The aim was to find the biaxial strain in the (0001) plane that brings the mean nearest-neighbour distance of Ga5Sb3As2 (R3m) to 2.519 Å, within 0.002 Å. I calculated it with PBEsol in VASP. I can only run the calculation at the following settings: -2, -1, 0, +1 and +2 %.

I started at +1 %, which gives 2.548 Å.

The current value is too high. From physics, stretching a crystal usually moves its atoms apart. The next setting is therefore −1 %, and there the value is 2.528 Å.

A straight line through the last two runs reaches the target at about −1.9 %. The nearest setting available is −2 %, which gives 2.519 Å.

With this result the search is finished, after three runs in total.